Sought is a crystal among 8 silver-doped crystals that contain ruthenium whose change in volume per atom lies within 0.07 % of 0.32 %. Calculations use MACE-MPA-0 in MACE 0.3.16, one candidate after another. From earlier calculations, the candidates have the distances to the site's neighbours shown in the table.

| candidate | crystal structure | defect | mean distance to neighbours (Å) |
|---|---|---|---|
| LiIn2Ru | Heusler | Ag-doped, cell of 32 atoms | 2.794 |
| Al4NiPtIrRu | Pmmm | Ag-doped, cell of 32 atoms | 2.823 |
| CoRu2Sn | Heusler | Ag-doped, cell of 32 atoms | 2.728 |
| Sr2HfRuO6 | C2/m | Ag-doped, cell of 40 atoms | 2.924 |
| Ta3Ru | P4/mmm | Ag-doped, cell of 32 atoms | 2.829 |
| TiAlRu2 | Heusler | Ag-doped, cell of 32 atoms | 2.723 |
| NiRuSi4 | P4/mmm | Ag-doped, cell of 24 atoms | 2.627 |
| IrRu | R-3m | Ag-doped, cell of 32 atoms | 2.758 |

Since earlier results for silver-doped crystals that contain ruthenium mostly pair a larger distance to the site's neighbours with a smaller change in volume per atom, this trend directs the search. The first candidate is Ag-doped TiAlRu2, with a change in volume per atom of 0.52 %. To bring the value down, Ag-doped IrRu is taken next, since its distance to the site's neighbours is larger (2.758 Å). The result is 0.32 %. Since this result meets the target within the tolerance, this crystal is the answer.